Which strain along [0001] under uniaxial stress brings the band gap of Si3N4 (P31c) to 6.011 eV within 0.010 eV? HSE06@PBE runs in GPAW decide it. Relaxation of the structures was done earlier, with PBEsol. Settings other than -1.5, -1, -0.5 and 0 % cannot be run.

Beginning at 0 %: 6.132 eV. With the first run at an end of the range and its value too high, only one direction is left. Running -0.5 % gives 6.069 eV. A straight line through the last two results points to about -0.96 %. -1 % is the nearest setting and gives 6.005 eV. This lies within tolerance. No further runs are needed.